For YNi2B2C (I4/mmm), we want to find the pressure at which the mean nearest-neighbour distance comes to 1.8442 Å, within 0.0010 Å. We answer this with calculations using PBE in VASP 6.6.1. The settings available to us are limited to 0, 3, 6 and 9 GPa, so the search has to stay within these values.

The first run, at 0 GPa, gives 1.8618 Å. At this point the result is too high. Here a basic fact helps us: pressure usually brings the atoms closer together. Following it, we choose 6 GPa for the next run and obtain 1.8448 Å. Because this is within the tolerance, the search is finished after two runs.